Task: determine the pressure for which the minimum direct gap of GaAl3N4 (P-43m) equals 4.050 eV to within 0.004 eV, using r2SCAN calculations in VASP. Only 0, 5, 10 and 20 GPa may be used as settings for the runs.

A first calculation at 0 GPa yields 4.007 eV.

Since the first run was already at an end of the range and came out too low, all remaining settings lie on one side. 10 GPa is next and gives 4.051 eV. This is within the tolerance of the target, so the search ends here.